We look among 15 crystals of space group P4/mmm for one with an elastic constant C44 of 97 GPa, within 2 GPa. Each candidate is calculated separately with EAM in LAMMPS.

Previous calculations have already given the mean nearest-neighbour distance of all candidates, summarised below.

```json
[
  {"candidate": "TiAgPt2", "mean nearest-neighbour distance (Å)": 2.808},
  {"candidate": "TiFe2Mo", "mean nearest-neighbour distance (Å)": 2.605},
  {"candidate": "TiMo3", "mean nearest-neighbour distance (Å)": 2.740},
  {"candidate": "Co6NiPt", "mean nearest-neighbour distance (Å)": 2.505},
  {"candidate": "AlAg", "mean nearest-neighbour distance (Å)": 2.859},
  {"candidate": "CoNi6Pt", "mean nearest-neighbour distance (Å)": 2.489},
  {"candidate": "FeAg", "mean nearest-neighbour distance (Å)": 2.762},
  {"candidate": "Fe2Co2NiPd", "mean nearest-neighbour distance (Å)": 2.465},
  {"candidate": "Ta3Mo", "mean nearest-neighbour distance (Å)": 2.822},
  {"candidate": "Fe4Co3Pd", "mean nearest-neighbour distance (Å)": 2.458},
  {"candidate": "Cu2AgPt", "mean nearest-neighbour distance (Å)": 2.619},
  {"candidate": "FePd6Pt", "mean nearest-neighbour distance (Å)": 2.711},
  {"candidate": "FeNi6Pt", "mean nearest-neighbour distance (Å)": 2.489},
  {"candidate": "Fe4Co3Ni", "mean nearest-neighbour distance (Å)": 2.456},
  {"candidate": "TiTaMo6", "mean nearest-neighbour distance (Å)": 2.750}
]
```

Earlier results for crystals of space group P4/mmm show that those with a larger mean nearest-neighbour distance mostly have a lower elastic constant C44. We use this to decide which candidate to try next. We start with FeAg and obtain 68 GPa. The result is below target, so TiFe2Mo, with a smaller mean nearest-neighbour distance of 2.605 Å, is next. It gives 97 GPa. This is the crystal that meets the target of 97 GPa, so the search is complete.